The biaxial strain in the (0001) plane is sought at which the mean nearest-neighbour distance of TiSnSeS3 (P3m1) comes to 2.4916 Å, to within 0.0020 Å. Runs use PBE+D3(BJ) with VASP. The answer is limited to the computed settings, which are -4.5, -3, -1.5 and 0 %.

The search begins at 0 % with a result of 2.5167 Å. The value so far is too high. Since stretching a crystal usually moves its atoms apart, the next run uses -3 %, which gives 2.4910 Å. This is within the tolerance of the target, and the search ends after two runs. Exactly 2.4916 Å would lie at about -2.93 %, interpolated between the runs.